Controlling the lattice parameter c of NbN (WC type) with the pressure

The question here is at which pressure the lattice parameter c of NbN (WC type) comes to 2.833 Å, to within 0.001 Å. Calculations with PBEsol in Quantum ESPRESSO 7.5 are used to find it. Only the following settings can be computed: 0, 3, 6, 9 and 12 GPa.

We begin at 0 GPa, which gives 2.856 Å. We know that pressure usually shortens the lattice parameters. With the current value too high, this points to 6 GPa as the next setting, and the run there gives 2.842 Å. A linear estimate from the last two runs points to about 9.9 GPa. The nearest setting we can use is 9 GPa, and it gives 2.835 Å. That step helped, though not enough, so we continue to 12 GPa. The result there is 2.829 Å. Between 9 GPa and 12 GPa there is no further setting to try, and the target of 2.833 Å sits between their results without either one being close enough. We therefore report 9 GPa, whose result of 2.835 Å is the closer one. If the value changed linearly between the two, the target would be reached at about 10.0 GPa.